At which biaxial strain in the (001) plane does the strain normal to the plane of BaCaTi2O6 (Fm-3m) come to 0.70 %, within 0.20 %? To answer this, PBEsol calculations are run in VASP 6.6.1 at several settings. Only the settings -2.4, -1.2, +1.2 and +2.4 % can be computed.

A first run is made at +1.2 %. It gives −0.74 %. So far the value is too low. It is known that a crystal that is stretched in a plane usually gets thinner across it, and this points to −2.4 % as the next setting. The run there returns 1.66 %.

A straight line through the last two runs reaches the target at about −1.0 %. The nearest available setting is −1.2 %, which gives 0.80 %. This result is within the tolerance, so the search ends here.

Here is the complete set of runs from this workflow, arranged by the order of execution.

| strain (%) | normal strain (%) |
|---|---|
| 1.2 | −0.74 |
| −2.4 | 1.66 |
| −1.2 | 0.80 |